# Finding a crystal with a wanted band gap among crystals that contain lead

We calculate the band gap of 12 crystals that contain lead with PBE in the unnamed code, one candidate at a time, until one comes within 0.09 eV of 0.86 eV. Earlier calculations give the formation energy of all candidates, collected in the following table.

<table>
<tr><th>candidate</th><th>structure</th><th>formation energy (eV/atom)</th></tr>
<tr><td>ZnCu2PbS4</td><td>I-4</td><td>−0.3736</td></tr>
<tr><td>ScNb2AlPb4O12</td><td>Amm2</td><td>−2.2026</td></tr>
<tr><td>Si2Ge2PbC</td><td>P3m1</td><td>0.3355</td></tr>
<tr><td>ZrTiPb2O6</td><td>Pmm2</td><td>−2.3806</td></tr>
<tr><td>HfAl2PbO6</td><td>P4/mmm</td><td>−2.4416</td></tr>
<tr><td>GePb2C</td><td>R3m</td><td>0.9863</td></tr>
<tr><td>HfTiPb2O6</td><td>I4mm</td><td>−2.3900</td></tr>
<tr><td>MgZn2PbTe4</td><td>P-4m2</td><td>−0.4625</td></tr>
<tr><td>SrSn2PbO6</td><td>P4mm</td><td>−1.7371</td></tr>
<tr><td>Si4Ge5Pb2C</td><td>P3m1</td><td>0.4199</td></tr>
<tr><td>Cs2SnPbI6</td><td>P4/mmm</td><td>−1.0973</td></tr>
<tr><td>SrTa2PbO6</td><td>Fm-3m</td><td>−2.4344</td></tr>
</table>

In earlier results for crystals that contain lead, the band gap was mostly smaller where the formation energy was higher. We use that to pick the next candidate.

1. First up is ScNb2AlPb4O12. The calculation gives a band gap of 2.37 eV.
2. That is too high, so we move to a crystal with a higher formation energy: ZnCu2PbS4, at −0.3736 eV/atom. It gives 0.00 eV.
3. Drawing a straight line through the two latest results, we expect the target near a formation energy of −1.0373 eV/atom. The closest remaining candidate is Cs2SnPbI6 (−1.0973 eV/atom), which gives 0.87 eV.

The result lies within the tolerance, which makes this crystal the answer.